I ran PBE in Quantum ESPRESSO 7.5 to find the share of As replaced by P at which Al2Ga2InAs5 (Cm) reaches a band gap of 1.22 eV. The tolerance was 0.05 eV. Any run would have to use one of 0, 20, 60, 80 and 100 %.

At 80 %, the first result is 1.47 eV. That is too high. One run doesn't show which way to go, so I made a second one at 60 %. It gives 1.23 eV. This is close enough to 1.22 eV. The search ends after two runs.